# Finding the pressure that gives Na2Te (antifluorite) a chosen mean nearest-neighbour distance

At which pressure does the mean nearest-neighbour distance of Na2Te (antifluorite) reach 2.95 Å, within 0.01 Å? Calculations with AM05 in SIESTA answer this. The choice is limited to 0, 2, 4 and 6 GPa, since runs are possible only there.

The first run, at 0 GPa, gives 3.16 Å. So far the result is too high, and pressure usually brings the atoms closer together. The search therefore continues with 4 GPa, giving 3.01 Å. A straight line through the last two runs reaches the target at about 5.6 GPa. The nearest available setting, 6 GPa, gives 2.96 Å. That is close enough to 2.95 Å. The search needed three runs in all.